## Setting the lattice parameter a of SrSbP (P4/nmm) by share of P replaced by Bi

This section determines the share of P replaced by Bi at which SrSbP (P4/nmm) has a lattice parameter a of 4.7590 Å, within 0.0100 Å, using r2SCAN in VASP 6.6.1. Only the following settings are available for the runs: 0, 25, 50, 75 and 100 %.

At 0 %, the first run gives 4.4593 Å.

Because the opening run already used the outermost setting and came out too low, the search could move in one direction only. The next run used 25 %, with the result 4.5470 Å.

From a linear estimate through the last two runs, the target lies at about 85 %. The closest setting, 75 %, gives 4.6912 Å.

According to a straight line through the last two runs, about 99 % should meet the target. The run at 100 %, the closest setting, gives 4.7536 Å.

The target is reached at 100 %, with 4.7536 Å.